# Determination of the biaxial strain in its plane at which BiSb3Se6 (single layer) attains a target ionisation energy

The biaxial strain in its plane at which the ionisation energy of BiSb3Se6 (single layer) reaches 5.60 eV, within 0.01 eV, was sought by calculations at the PBEsol level with VASP. Runs are available at 0, +0.75, +1.5 and +2.25 % only.

The starting point was 0 %, for which 5.50 eV was found. A value below the target was obtained in the first run, which used a setting at one end of the range. The search is therefore continued on the one remaining side, with +0.75 %. The result is 5.54 eV. The previous change proved too small. Proceeding in the same direction, a run at +1.5 % was carried out and yielded 5.57 eV. A straight line through the last two runs reaches the target at about +2.25 %. The nearest available setting, +2.25 %, was used next and gave 5.60 eV. The tolerance is met, and the search is concluded with four runs in total.